Candidates: 13 crystals that contain indium. The volume per atom of each is calculated in turn with LDA in GPAW until one reaches 24.8 Å³ within 0.5 Å³.

For guidance, the already known mean atomic mass of the candidates is tabulated below.

```
candidate,mean atomic mass (u)
AlInSbP (P3m1),73.63
GaInSbAs (R3m),95.31
InCuO2 (P6_3/mmc),52.59
YInAg2Se4 (I-4),91.92
InBAsN (R3m),53.64
GaInSe2 (P6_3mc),85.62
AlGaIn2As4 (P-42m),78.25
In4AsP3 (Pmm2),78.39
AlIn2B3As6 (Cm),61.55
Cs2InBiF6 (Fm-3m),70.36
InAs (NiAs type),94.87
InTe (rock salt),121.21
InAu (P6/mmm),155.89
```

Guide for crystals that contain indium: a higher mean atomic mass mostly means a larger volume per atom, according to earlier results. First run: InTe, giving 28.1 Å³. Since the value exceeds the target, GaInSbAs is chosen next for its lower mean atomic mass of 95.31 u. Result: 27.6 Å³. The result is above the target, so the next candidate has a lower mean atomic mass: In4AsP3, at 78.39 u. It gives 25.2 Å³. This crystal satisfies the requirement, so no further candidates are checked. Total: three runs.